This search targets a lattice parameter c of 5.84 Å (within 0.01 Å) for Ni3PtSi3Ge (Pm), varying the pressure. All runs use MACE-MPA-0 in MACE. Runs can be performed at 0, 2, 4 and 8 GPa, but not at any intermediate setting.

We start at 2 GPa, which gives 5.86 Å. The value we have is too high, and pressure usually shortens the lattice parameters. This places the next run at 8 GPa, which returns 5.80 Å. The last two runs suggest, on a straight line, a setting of about 4.0 GPa. We use 4 GPa and get 5.84 Å. This matches the target of 5.84 Å within the tolerance, so the search ends.